Using UPET 0.3.1 with PET-OMAD-S+D3(BJ), I went through 11 crystals of space group R3m one at a time to find one with a maximum zone-centre phonon frequency without LO shift of 703.1 cm⁻¹, within 20.0 cm⁻¹. The table lists the bulk modulus of each candidate, known from previous calculations.

```
candidate	bulk modulus (GPa)
As2Te2S	58.64
In7Sb2As5	54.84
Zn5Te2Se2S	63.05
Sb2Te2S	49.27
Ga7Sb2As5	63.66
Sc2GaIn2N5	203.28
Y2Al2Ga3N7	209.82
Al7Sb2As5	65.58
Sc2AlGa2N5	229.18
Y2Sc2AlN5	196.12
YAl2InN4	200.05
```

For crystals of space group R3m, previous results show the maximum zone-centre phonon frequency without LO shift is mostly higher where the bulk modulus is higher. We use this to pick the next candidate. Candidate 1 is Al7Sb2As5, with a maximum zone-centre phonon frequency without LO shift of 381.2 cm⁻¹. That's too low, so next is a crystal with a higher bulk modulus: Y2Sc2AlN5, at 196.12 GPa. It gives 665.1 cm⁻¹. The last two results, joined by a straight line, point to a bulk modulus of about 213.59 GPa. Among the candidates left, Y2Al2Ga3N7 is nearest, with 209.82 GPa, and gives 707.6 cm⁻¹. That matches the target of 703.1 cm⁻¹, and the search is done after three runs.